CeNi4Si (Cmmm): setting the mean nearest-neighbour distance by changing the biaxial strain in the (001) plane

For CeNi4Si (Cmmm), the biaxial strain in the (001) plane is changed until the mean nearest-neighbour distance is 2.4407 Å, within 0.0020 Å. All runs are done with PBE in VASP 6.6.1. Only the values -1.5, -0.75, 0, +0.75 and +1.5 % can be sampled in the calculations.

We start at 0 %. The result is 2.4631 Å.

The last value was too high. It is known that stretching a crystal usually moves its atoms apart. This points to -0.75 % as the next setting. The run gave 2.4525 Å.

The last two runs, joined by a straight line, point to about -1.58 %. At -1.5 %, the nearest available setting, the result is 2.4419 Å.

This is within the tolerance of the target. The search ends here.

For reference, every run is listed below in the order it was made.

```json
[
  {"strain (%)": 0, "mean nearest-neighbour distance (Å)": 2.4631},
  {"strain (%)": -0.75, "mean nearest-neighbour distance (Å)": 2.4525},
  {"strain (%)": -1.5, "mean nearest-neighbour distance (Å)": 2.4419}
]
```